This section searches for the biaxial strain in the (0001) plane that gives TaW3Mo2N6 (P3m1) a strain normal to the plane of -0.7 %, within 0.1 %, using PET-OMat-S in UPET 0.3.1. Runs are limited to -1.6, -0.8, +0.8 and +1.6 %, and no other setting can be chosen.

Our first setting is +1.6 %. The result is -1.4 %. So far the result is too low, and a crystal that is stretched in a plane usually gets thinner across it. The search therefore moves to +0.8 %, on the side that corrects this, and obtains -0.7 %. That is close enough to -0.7 % to fall within the tolerance, and the search stops after two runs.